Nb2SiC (R-3m): pressure required for a target lattice parameter a

For Nb2SiC (R-3m), the aim is a lattice parameter a of 3.13 Å, within 0.01 Å, by adjusting the pressure. Each run is calculated with PET-MAD-S 1.6 in UPET. No settings other than 0, 5, 10 and 15 GPa were accessible to the calculations.

The search starts at 0 GPa, which gives 3.18 Å. The result is too high, and because pressure usually shortens the lattice parameters, the search moves to 5 GPa, where the value is 3.15 Å. Drawn through the last two runs, a straight line meets the target at about 8.3 GPa. The next run is at 10 GPa, the nearest setting, and gives 3.12 Å. With this value inside the tolerance, no further runs are needed.